Calculations with PET-MAD-S 1.6 in UPET were used to find the share of Al replaced by Ga at which the Debye temperature of Al4SbAs3 (Pmm2) came to 336.93 K, to within 2.00 K. Runs were available for 0, 25, 50 and 75 %, and only for these.

A first run was made at 75 %. It gave 315.37 K. With the first run at the end of the range and its value too low, only one direction was left to search. The run at 25 % followed and returned 335.83 K. The search ended here, since the result was within the tolerance.